Using PET-OMat-S in UPET, we calculate the maximum zone-centre phonon frequency without LO shift of 13 crystals that contain gallium one by one until a value of 247.25 cm⁻¹, within 20.00 cm⁻¹, is found.

Earlier calculations provide the volume per atom of every candidate. These values are collected in the following table.

```
candidate     structure  volume per atom (Å³)
GaInS3              R3c                 20.82
GaInN2               Cm                 13.76
Ga8In2Sb5As5         Cm                 28.05
Mn2AlGa            Pmmm                 13.28
Ga3In2TlSb6        Pmm2                 33.61
GaMo4Te8          F-43m                 25.45
GaBPN              P3m1                 12.05
Al2Ga3InN6        P-4m2                 12.01
AlGa2In2P5        I-4m2                 22.96
AlGaSbAs           P3m1                 26.83
GaIn2As2N          P3m1                 22.80
GaBP2              P3m1                 16.01
AlGaW6             Pm-3                 15.66
```

We know from earlier results that, within crystals that contain gallium, a larger volume per atom usually comes with a lower maximum zone-centre phonon frequency without LO shift, and we let this guide the choice. For AlGa2In2P5, the first candidate, the calculation yields 425.07 cm⁻¹. Since the value is too high, we choose Ga8In2Sb5As5, which has a larger volume per atom of 28.05 Å³. The calculation yields 240.49 cm⁻¹. Since the result falls within the tolerance, the search ends with this crystal.